Reaching a chosen in-plane stress in GaPd3BiS2 (R-3m) by adjusting the biaxial strain in the (10-10) plane

This work finds, by SevenNet-l3i5 calculations with SevenNet 0.13.0, the biaxial strain in the (10-10) plane for which the in-plane stress of GaPd3BiS2 (R-3m) equals 0.61 GPa to within 0.20 GPa. We considered exclusively the values -3, -1.5, +1.5 and +3 %.

At +3 %, the initial calculation yields 1.09 GPa. Because more stretching needs more tensile stress, a result that is too high points to +1.5 % as the next setting. This run gives 0.66 GPa. This lies within the tolerance of the target, so the search ends after two runs.